### How the volume per atom of ZnS (wurtzite) responds to biaxial strain in the (11-20) plane

We seek the biaxial strain in the (11-20) plane for which the volume per atom of ZnS (wurtzite) equals 18.66 Å³ within 0.04 Å³. The calculations are done with PBEsol using Quantum ESPRESSO. Only the settings -3, -2, -1 and 0 % were available for the runs.

The first run, at 0 %, gives 19.17 Å³. The result so far is too high. It is known that stretching a crystal usually gives it more volume. The next run therefore uses -2 %. It gives 18.78 Å³. A straight line through the last two runs reaches the target at about -2.6 %. The nearest available setting is -3 %. It gives 18.58 Å³. The settings -3 % and -2 % are neighbours, and their results bracket the target of 18.66 Å³. Both results miss the tolerance. The closest result, 18.58 Å³, comes from -3 %. Interpolating linearly between the two gives an estimate of about -2.6 %.

The following table repeats each run from the text above in sequence.

```
strain (%)	volume per atom (Å³)
0	19.17
-2	18.78
-3	18.58
```